# Selecting one of the crystals that contain tin by its band gap

The aim is to find, among 9 crystals that contain tin, a crystal whose band gap is 0.8 eV within 0.1 eV. Each candidate is calculated in turn with PBEsol in ABINIT.

The volume per atom of each candidate is known from earlier calculations. The values are listed below.

\begin{tabular}{lrr}
\hline
candidate & structure & volume per atom (Å³) \\
\hline
Si3SnC2 & P321 & 14.487 \\
ZnBeSn2As4 & I-4 & 23.410 \\
PbSnS2 & Pmm2 & 24.895 \\
Au2PdSn & P-6m2 & 20.280 \\
InAu2HgSn & P-6m2 & 22.823 \\
V2GeSn & P3m1 & 18.760 \\
SiSnC2O8 & Imm2 & 11.518 \\
SiGeSn2O8 & I-4 & 10.089 \\
SiSn & zinc blende & 26.963 \\
\hline
\end{tabular}

Earlier results are available for crystals that contain tin. They show that the band gap mostly falls as the volume per atom rises, so a larger volume per atom points to a smaller band gap. This guides the selection.

Starting with SiSn, the result is 0.5 eV. Too low a result calls for a smaller volume per atom. The candidate ZnBeSn2As4, at 23.410 Å³, gives 0.4 eV. Against expectation, the result for ZnBeSn2As4 is further from the target. The volume per atom gives only a rough guide. Since the value is too low, Au2PdSn is taken next for its smaller volume per atom of 20.280 Å³. The result is 0.0 eV. The result for Au2PdSn moved away from the target, against the rule of thumb. The volume per atom is therefore not all that counts. Since the value is too low, Si3SnC2 is taken next for its smaller volume per atom of 14.487 Å³. The result is 0.8 eV. This crystal meets the target within the tolerance. The search is complete.